## Search over biaxial strain in the (110) plane for a target Fermi velocity in CoSi2 (fluorite)

This entry records the search for the biaxial strain in the (110) plane at which the Fermi velocity of CoSi2 (fluorite) reaches 7.404 ×10⁵ m/s, within 0.030 ×10⁵ m/s. Each run is an LDA calculation performed in CP2K. Calculations are available only at the following settings: 0, +1, +2 and +3 %.

At 0 %, the initial calculation yields 7.585 ×10⁵ m/s. At the extreme setting used first, the value was too high. This leaves only the settings on one side to be tried. The run at +2 % gives 7.220 ×10⁵ m/s. From the last two runs, a linear estimate puts the target at about +1.0 %. Of the settings available, +1 % lies closest, and there the result is 7.422 ×10⁵ m/s. The deviation from the target is within the tolerance, and the search stops here.

The runs described above are listed below in the order in which they were carried out.

```
strain (%),mean Fermi velocity (×10⁵ m/s)
0,7.585
2,7.220
1,7.422
```